Finding the biaxial strain in the (0001) plane at which the mean nearest-neighbour distance of Co3Au3Sn2 (P-6m2) is 2.757 Å, within 0.002 Å, took several PET-OMat-S calculations in UPET 0.3.1, which I describe below. The settings open to us are -1.5, 0, +1.5 and +3 %, and no other values can be run.

To begin with I tried 0 %, which gave 2.742 Å. This was below the target, but with only one run I could not tell which direction to take, so I tried +3 % next and got 2.714 Å. Drawing a straight line through the last two results puts the target at roughly −1.6 %. The closest setting I could use was −1.5 %, and there the result was 2.756 Å. Since this lies within the tolerance, the search was complete after three runs.